The task is to find the strain along [1-100] under uniaxial stress at which HfSiC2 (P3m1) has a Young's modulus of 162.0 GPa, to within 0.4 GPa. The calculations use PBEsol in Quantum ESPRESSO. The data set covers the settings -2.4, -1.6, -0.8 and 0 % and no others.

At -2.4 %, the starting point, the result is 155.7 GPa. Run one used an extreme setting and fell short of the target. With only one direction left to try, -1.6 % came next and gave 159.5 GPa. The last two results, joined by a straight line, reach the target at about -1.07 %. Taking the nearest available setting, -0.8 %, gives 162.2 GPa. This is within the tolerance, so the search ends here.